The aim is to identify, among 11 films that contain lead, a crystal with an ionisation energy of 5.041 eV within 0.040 eV, calculating the ionisation energy of one candidate after another with r2SCAN in the unnamed plane-wave code. The crystal structures used here had been relaxed beforehand with PBE.

For each candidate the band gap is already known from earlier calculations, and these values are collected in the following table.

```
candidate          crystal structure    film  band gap (eV)
Pb4SeS3(11-20)                  R-3m  10.7 Å           0.43
Pb4TeSeS2(11-20)                 R3m   4.4 Å           1.87
Sn4PbTe4Se(110)                 I4mm   6.4 Å           0.74
CdPbSeS(11-20)                   R3m   8.5 Å           2.04
BaAu2PbO4(010)                  C2/m   7.6 Å           0.33
Sn4PbTe2S3(11-20)                R3m   8.6 Å           1.14
SiGe2Pb(010)                      Cm   4.2 Å           0.49
GePb3C2(11-20)                  P3m1   4.0 Å           0.61
Pb6Te2SeS3(110)                 P2/m  11.5 Å           0.74
YTaPb2O6(010)                   Amm2  12.4 Å           2.88
Pb3Se2S(001)                    Immm  19.6 Å           0.57
```

For films that contain lead, earlier calculations indicate that where the band gap is larger, the ionisation energy is mostly higher as well. This trend steers the search. The crystal Sn4PbTe4Se(110) comes first, and its ionisation energy turns out to be 4.213 eV. The value is too low, which points to a larger band gap. The next choice, CdPbSeS(11-20) at 2.04 eV, yields 5.504 eV. A linear estimate through the previous two points places the target at a band gap near 1.57 eV. Of the untried candidates, Pb4TeSeS2(11-20) with 1.87 eV lies closest and comes out at 5.026 eV. The result lies within the allowed deviation from the target, and this crystal ends the search.